The volume per atom of TiC (rock salt) as a function of pressure

The aim was to find the pressure at which the volume per atom of TiC (rock salt) came to 9.781 Å³, within 0.020 Å³. The runs used PBEsol in Quantum ESPRESSO 7.5. Only a fixed set of settings was available for the simulations: 0, 3, 6 and 9 GPa.

At 0 GPa, the starting point, the result was 9.891 Å³. The value so far was too high. Since pressure lowers the volume per atom, the next run used 3 GPa, which gave 9.782 Å³. That settled it. The result lay within the tolerance, and two runs had been enough.